Calculations with PBEsol in GPAW were used to find the pressure at which LiCuAgS2 (I-4m2) has a density of 5.41 g/cm³, within 0.03 g/cm³. No setting other than 0, 2, 4 and 8 GPa is accessible to the calculations.

At 0 GPa, the first calculation gave 5.12 g/cm³.

So far the result is too low. It is known that pressure raises the density. The search therefore moves to 4 GPa. There the value is 5.40 g/cm³.

This lies within the tolerance of the target value. No further runs are needed.